## The band gap of SiO2 (C2) as a function of biaxial strain in the (001) plane

The task is to find the biaxial strain in the (001) plane that brings the band gap of SiO2 (C2) to 5.66 eV within 0.01 eV. To this end, calculations were performed with PBEsol in VASP. The runs are restricted to -1.5, 0, +1.5 and +3 %, and no other settings are available.

The initial run was made at +1.5 % and produced 5.61 eV. The value falls short of the target, but from one run it cannot be told which way to go. A second calculation at +3 % was carried out for this reason and yielded 5.51 eV.

The last step went in the wrong direction, so the next run was made on the other side, at 0 %. It gave 5.66 eV. The result is within the tolerance, so no further runs are required.